For Al2Ga2P3Cl3 (C2), the task is to tune the thickness of a film with (100) faces until the electron affinity is 4.370 eV to within 0.020 eV. The calculations were done with PBEsol in VASP 6.6.1. Only 5.1, 10.2, 15.4 and 20.5 Å are available as settings for the runs, so intermediate values can't be checked directly.

The first run, at 20.5 Å, gives 4.428 eV. Since the first run used an extreme setting and its value was too high, the search can only move one way from there. The next run, with 10.2 Å, gave 4.211 eV. With the target bracketed by 10.2 Å and 20.5 Å, the next setting is 15.4 Å, between them. That gives 4.373 eV. Good enough, as it's inside the tolerance, and the search ends there.